Screening of crystals of four elements for a target elastic constant C11

Among 9 crystals of four elements, the one with an elastic constant C11 of 387.62 GPa, within 8.00 GPa, is sought. The elastic constant C11 is calculated for one candidate at a time with PET-MAD-S 1.6 in UPET.

Values of volume per atom from earlier calculations are given below for all candidates.

| candidate | structure | volume per atom (Å³) |
|---|---|---|
| MgCu2PbTe4 | I-4 | 31.0 |
| CsSnBrCl2 | P4/mmm | 36.2 |
| Ti4PdPt3Si4 | P-43m | 16.7 |
| Cu3AuPd2Sn6 | R3 | 19.9 |
| TiVWC | R3m | 13.0 |
| Cu2AuAsTe4 | P-42m | 28.2 |
| BaPd2GeP | P4mm | 20.3 |
| Al5SbAs3P | R3m | 23.6 |
| Cs2CuBiBr6 | P4/mmm | 34.8 |

Among crystals of four elements, earlier results indicate that the elastic constant C11 is mostly lower where the volume per atom is larger. This trend was used in selecting candidates.

The first candidate is Ti4PdPt3Si4, for which an elastic constant C11 of 245.26 GPa is obtained. A crystal with a smaller volume per atom is required because the result lies below the target. TiVWC, with a volume per atom of 13.0 Å³, is calculated next and gives 389.34 GPa. This is within the tolerance of the target, 387.62 GPa, and this crystal is therefore identified as the one sought. The search ended after two runs.